We are looking among 13 crystals of three elements for one with a density of 4.381 g/cm³, to within 0.300 g/cm³. Each candidate is calculated separately with PET-OMat-S in UPET 0.3.1.

We have the mean atomic mass for all candidates in hand. Here it is.

```
candidate,mean atomic mass (u)
KGe2Br5 (I4/mcm),73
HfCrN2 (Pmm2),65
CuAgPd2 (C2/m),96
Co3Ni3Pd (R3),66
Al2RhIr (P3m1),87
VMoP2 (P3m1),52
Pb2SeS (P4/nmm),131
Ge2PbC3 (P3m1),65
CaGa2P2 (R-3m),48
In2BN3 (P6_3mc),47
Ni3Cu3Sn2 (Pmm2),76
AlCuS2 (R-3m),39
CaPt2P2 (I4/mmm),98
```

To pick candidates we lean on earlier results for crystals of three elements: those with a higher mean atomic mass mostly have a higher density.

For HfCrN2, the first candidate, the density is 10.743 g/cm³.

That is too high, so next we take a crystal with a lower mean atomic mass: In2BN3, whose mean atomic mass is 47 u. It gives 6.154 g/cm³.

A straight line through the last two results puts the target at a mean atomic mass of about 40 u. Of the candidates left, AlCuS2 comes nearest (39 u), and it gives 3.404 g/cm³.

Closing this search with no result. The mean atomic mass we need lies between 39 u and 47 u, judging from the results and from the rule we used to choose candidates. There is no candidate left untried in that range. Our best result was 3.404 g/cm³, obtained for AlCuS2.